**Finding the strain along [100] under uniaxial stress at which AlInSbAs (Pm) reaches a given volume per atom**

The problem is to find the strain along [100] under uniaxial stress at which the volume per atom of AlInSbAs (Pm) reaches 28.76 Å³, within 0.02 Å³. Calculations with PBEsol in VASP are used to answer it. Runs may be carried out at 0, +0.75, +1.5 and +2.25 %, and at no other settings.

We begin at 0 %, which yields 28.56 Å³. We know from physics that stretching a crystal usually gives it more volume. With the present value too low, the appropriate next setting is +0.75 %, and the calculation there gives 28.66 Å³. A linear estimate from the last two results places the target near +1.50 %. We therefore run at +1.5 %, the nearest setting available, and obtain 28.75 Å³. The result is within the tolerance, so the target of 28.76 Å³ is met and no further runs are needed.